Calculations with GLLB-SC in GPAW 26.7.0 are used to determine the strain along [1-100] under uniaxial stress at which the minimum direct gap of GaInP2 (P3m1) comes to 1.163 eV, within a tolerance of 0.006 eV. It should be kept in mind that the geometries come from a prior relaxation with PBE. In answering it, we can draw only on calculations at -3, -2, -1 and 0 %, the settings at which runs are possible.

At 0 %, the initial run gives a value of 1.284 eV. An extreme setting was used for the first run, and the value it produced is too high. This leaves settings on one side only, and the natural next step is -2 %. That run gives 1.212 eV. A straight line through the last two runs reaches the target at about -3.4 %. The nearest available setting is -3 %, and there the result is 1.165 eV. This lies within the tolerance of the target, so the search ends here.